**Target transverse speed of sound within crystals that contain phosphorus**

Which of these 12 crystals that contain phosphorus has a transverse speed of sound of 4.8 km/s, give or take 0.2 km/s? We work through them one by one with PBEsol runs in VASP 6.6.1.

Each candidate's mean nearest-neighbour distance is known from previous calculations and listed below.

| candidate | mean nearest-neighbour distance (Å) |
|---|---|
| In2PBr (Pmn2_1) | 2.628 |
| AlB2PN2 (I-4m2) | 1.766 |
| Al5As3P2 (I-4m2) | 2.412 |
| Al5Sb2As2P (Cm) | 2.469 |
| Al3InP4 (R3m) | 2.383 |
| LaNi2P2 (I4/mmm) | 2.439 |
| YP (rock salt) | 2.802 |
| GaTlAsP (R3m) | 2.439 |
| Hf2PC (P-3m1) | 2.390 |
| GaInP2 (P-4m2) | 2.417 |
| B8P7N (P3m1) | 1.834 |
| Al3PN2 (I-4m2) | 2.000 |

In earlier results for crystals that contain phosphorus, those with a larger mean nearest-neighbour distance mostly showed a lower transverse speed of sound. So we lean on the mean nearest-neighbour distance when choosing. We started with Al3InP4. Its transverse speed of sound comes out at 3.7 km/s. That falls short. Trying a smaller mean nearest-neighbour distance with Al3PN2 (2.000 Å) gives 4.9 km/s. So this crystal is the one the search was after. Done after two runs.